For NbAs (I4_1md), which pressure gives a lattice parameter a of 3.3969 Å, within 0.0020 Å? We answer this with calculations in UPET, using PET-OMAD-S. Only the settings 0, 2.5, 5 and 10 GPa are available for calculation.

The search starts at 5 GPa. The result there is 3.4193 Å. The value so far is too high. Since pressure usually shortens the lattice parameters, the next setting to try is 10 GPa, which gives 3.3967 Å. This is within the tolerance of the target, and the search is complete.